Which of 11 crystals that contain bismuth has a transverse speed of sound of 2.8 km/s, within 0.1 km/s? To find out, I calculated the transverse speed of sound of the candidates one at a time with MACE-MPA-0+D3(BJ) in MACE. Earlier calculations provide the mean nearest-neighbour distance for all of the candidates, which I list here.

| candidate | mean nearest-neighbour distance (Å) |
|---|---|
| Ca2TaBiO6 (C2/m) | 2.10 |
| KNaNbBiO6 (F-43m) | 2.19 |
| LaGaBi2O6 (R3) | 2.13 |
| Ba2TaBiO6 (C2/m) | 2.19 |
| LuV2BiO8 (I-4) | 1.86 |
| AgBiAsI (R3m) | 2.89 |
| GaIn3Bi2As2 (P-4m2) | 2.70 |
| TiPbBi2O6 (R3) | 2.11 |
| Sr2TaBiO6 (C2/m) | 2.14 |
| AlIn3Bi4 (P3m1) | 2.85 |
| LiHf2BiO6 (C2/m) | 2.03 |

The search was guided by a trend seen in earlier results for crystals that contain bismuth, namely that a larger mean nearest-neighbour distance mostly comes with a lower transverse speed of sound.

The first calculation, for Ba2TaBiO6, gave 2.3 km/s.

To bring the value up, the next crystal needed a smaller mean nearest-neighbour distance. I took LiHf2BiO6, with 2.03 Å, and the result was 1.8 km/s.

Contrary to the rule of thumb, LiHf2BiO6 moved the result away from the target. The mean nearest-neighbour distance clearly does not decide the matter alone, and the search went on. As the value was too low, I moved to LuV2BiO8, whose mean nearest-neighbour distance of 1.86 Å is smaller. It gave 2.8 km/s.

This crystal is therefore the one sought, found after three runs.